Using MACE-MPA-0 in MACE, calculate the bulk modulus of 10 elemental crystals one by one until one comes to 198 GPa within 8 GPa.

From previous calculations, the volume per atom of each candidate is as follows.

| candidate | structure | volume per atom (Å³) |
|---|---|---|
| Al | P6_3/mmc | 16.5 |
| Rb | bcc | 88.4 |
| Na | bcc | 36.6 |
| Sc | hcp | 24.3 |
| Na | hcp | 36.5 |
| Mg | hcp | 22.8 |
| Fe | hcp | 10.1 |
| Ir | fcc | 14.3 |
| Sn | fcc | 27.5 |
| Li | fcc | 20.0 |

Guide for the search: among elemental crystals, the volume per atom and the bulk modulus have mostly moved in opposite directions in earlier results, a larger volume per atom going with a lower bulk modulus. The first crystal calculated is Li, giving 13 GPa. Result below target. Next candidate Fe, whose volume per atom of 10.1 Å³ is smaller. It gives 203 GPa. This crystal meets the target of 198 GPa. Search ended after two runs.